Setting the density of LiZrNbAg (Pmm2) by varying the biaxial strain in the (100) plane

We determine the biaxial strain in the (100) plane at which LiZrNbAg (Pmm2) has a density of 6.854 g/cm³. The tolerance is 0.010 g/cm³. Calculations use r2SCAN as implemented in the unnamed code. Calculations are available only at -1, 0, +1 and +2 %.

We begin with -1 %, which gives 6.947 g/cm³. The result to date is too high. The next step follows from the fact that stretching a crystal usually lowers its density. Setting +1 % gives 6.770 g/cm³. We draw a straight line through the last two results. It reaches the target at about +0.1 %. At 0 %, the nearest option, we obtain 6.860 g/cm³. This is within the tolerance, so no further run is needed.